Which of the crystals of space group Pmmm has the required Fermi velocity

The task is to find a crystal with a Fermi velocity of 2.59 ×10⁵ m/s, within 0.09 ×10⁵ m/s, among 12 crystals of space group Pmmm. The Fermi velocity of each candidate is computed separately with PBEsol in the unnamed code.

For each candidate, the volume per atom from earlier calculations is:

```json
[
  {"candidate": "TiTaAl2", "volume per atom (Å³)": 16.031},
  {"candidate": "NiAgW2", "volume per atom (Å³)": 14.472},
  {"candidate": "Ta2CoNi", "volume per atom (Å³)": 13.743},
  {"candidate": "IrRuWMo", "volume per atom (Å³)": 14.529},
  {"candidate": "MnInNiRh", "volume per atom (Å³)": 14.208},
  {"candidate": "AlFeNiIr", "volume per atom (Å³)": 12.408},
  {"candidate": "TaCoSi2", "volume per atom (Å³)": 12.925},
  {"candidate": "TiTaCu2", "volume per atom (Å³)": 14.086},
  {"candidate": "FeCo2Ni", "volume per atom (Å³)": 10.604},
  {"candidate": "AlNiCuIr", "volume per atom (Å³)": 12.239},
  {"candidate": "MnAlNiRh", "volume per atom (Å³)": 12.607},
  {"candidate": "CaZrAsBr", "volume per atom (Å³)": 22.396}
]
```

In earlier results for crystals of space group Pmmm, crystals with a larger volume per atom mostly have a higher Fermi velocity. This rule, which applies to crystals of space group Pmmm, directs the search.

We begin with TiTaCu2 and obtain 4.01 ×10⁵ m/s. The result exceeds the target. We therefore choose FeCo2Ni, whose volume per atom is smaller (10.604 Å³), and obtain 2.59 ×10⁵ m/s. The condition is satisfied, and the search is complete after two runs.